### Finding the biaxial strain in the (0001) plane that gives Mg (hcp) a target volume per atom

Which biaxial strain in the (0001) plane brings the volume per atom of Mg (hcp) to 22.174 Å³ within 0.080 Å³? r2SCAN runs in the unnamed plane-wave code decide it. Settings other than -3, -1.5, 0, +1.5 and +3 % cannot be run.

First run at 0 %: 22.575 Å³. So far the value is too high. It is known that stretching a crystal usually gives it more volume, so the next run uses -1.5 % and gives 22.159 Å³. This lies within tolerance. No further runs are needed. An interpolation between runs puts exactly 22.174 Å³ at about -1.45 %.